## Searching films with (010) faces for a given net spin moment per atom

Take 13 films with (010) faces. We're looking for a net spin moment per atom of 0.332 μB, to within 0.080 μB. We compute one candidate at a time, with PBEsol in Quantum ESPRESSO 7.5.

Each candidate has a known density of states near the Fermi level from earlier calculations. They are listed below.

| candidate | crystal structure | film | DOS within 0.2 eV of the Fermi level (states/eV per atom) |
|---|---|---|---|
| Fe3Ni(010) | Cmmm | 5.8 Å | 0.90 |
| TaCrO4(010) | Cmmm | 13.1 Å | 0.14 |
| MnW(010) | Cmmm | 10.7 Å | 1.04 |
| CoNiCu(010) | Imm2 | 8.8 Å | 1.17 |
| Fe3Ni2(010) | Fmmm | 5.6 Å | 1.14 |
| FeCoB2(010) | Pmc2_1 | 3.9 Å | 0.92 |
| Fe2Co2NiPt(010) | Amm2 | 5.5 Å | 1.13 |
| CrCo2Pd3O6(010) | C2/m | 12.8 Å | 0.46 |
| FeSiGe(010) | Ima2 | 5.7 Å | 0.59 |
| Zr2VCN2(010) | Imm2 | 6.7 Å | 0.31 |
| Zr4CrN5(010) | Immm | 4.5 Å | 0.43 |
| CoNi2Si3(010) | – | 10 Å, Co at the surface | 0.41 |
| VMo2Si5Ge(010) | Cm | 9.0 Å | 0.63 |

Earlier results on films with (010) faces tell us something. Densities of states near the Fermi level and net spin moments per atom mostly rise together there. A higher density of states near the Fermi level points to a larger net spin moment per atom. That guides the search. For Fe2Co2NiPt(010), the net spin moment per atom is 1.793 μB. That's our starting point. That's above the target. We go for a lower density of states near the Fermi level: Zr4CrN5(010), with 0.43 states/eV per atom. Result: 0.214 μB. From the last two points, a straight line gives a density of states near the Fermi level of roughly 0.48 states/eV per atom. CrCo2Pd3O6(010) is closest among the rest, at 0.46 states/eV per atom. We get 0.340 μB. This crystal fits. The search ends here.